Among 9 crystals of two elements, which one reaches a band gap of 3.10 eV, to within 0.10 eV? Candidates are calculated one by one with LDA in PySCF. The crystal structures had been relaxed with r2SCAN before these calculations.

The mean atomic mass of each candidate is already known and is listed below.

<table>
<tr><th>candidate</th><th>structure</th><th>mean atomic mass (u)</th></tr>
<tr><td>TaPd</td><td>P4/nmm</td><td>143.69</td></tr>
<tr><td>GaSb</td><td>wurtzite</td><td>95.74</td></tr>
<tr><td>InI</td><td>Cmcm</td><td>120.86</td></tr>
<tr><td>V3Ga</td><td>Pm-3n</td><td>55.64</td></tr>
<tr><td>GeO2</td><td>P6_222</td><td>34.88</td></tr>
<tr><td>Si3N4</td><td>Fd-3m</td><td>20.04</td></tr>
<tr><td>TiO2</td><td>Fd-3m</td><td>26.62</td></tr>
<tr><td>NbP</td><td>I4_1md</td><td>61.94</td></tr>
<tr><td>Si3Sn</td><td>Pmn2_1</td><td>50.74</td></tr>
</table>

Among crystals of two elements, the mean atomic mass and the band gap have mostly moved in opposite directions in earlier results: where the mean atomic mass is higher, the band gap is usually smaller. The search uses this as a guide.

The calculation for NbP, the first candidate, gives 0.00 eV. That is too low, so the next candidate should have a lower mean atomic mass: Si3N4, with 20.04 u. It gives 3.27 eV. A straight line through the last two results puts the target at a mean atomic mass of about 22.22 u. Of those left, TiO2 comes nearest (26.62 u). It gives 3.21 eV. Too high, so I pick GeO2, whose mean atomic mass is higher at 34.88 u. Its result is 3.13 eV. The search is complete after four runs, since this crystal is the one that was looked for.